A target elastic constant C12 among crystals of space group R-3 that contain oxygen

This section seeks, among 10 crystals of space group R-3 that contain oxygen, one whose elastic constant C12 is 95.6 GPa within 4.0 GPa. Each candidate is calculated in turn with MACE-MPA-0 in MACE.

The table below lists the formation energy of each candidate, taken from earlier calculations.

| candidate | formation energy (eV/atom) |
|---|---|
| Sr2LaRuO6 | -2.5176 |
| La2TiSnO6 | -2.9523 |
| MgTiBi2O6 | -2.2102 |
| MgTiO3 | -3.1156 |
| MgHfO3 | -3.3334 |
| Li2NbOsO6 | -2.0244 |
| MgZrO3 | -3.2052 |
| La2SnPbO6 | -2.5272 |
| Li2MgC2O6 | -2.1100 |
| Bi2TeO6 | -1.2857 |

As earlier results for crystals of space group R-3 that contain oxygen show, those with a higher formation energy tend to have a lower elastic constant C12, which serves as a guide in choosing candidates.

1. A first calculation for MgTiO3 yields 130.2 GPa.
2. Too high a result points to a higher formation energy, and La2SnPbO6, at -2.5272 eV/atom, is calculated next, yielding 93.2 GPa.

With this result inside the tolerance, the search among crystals ends after two runs.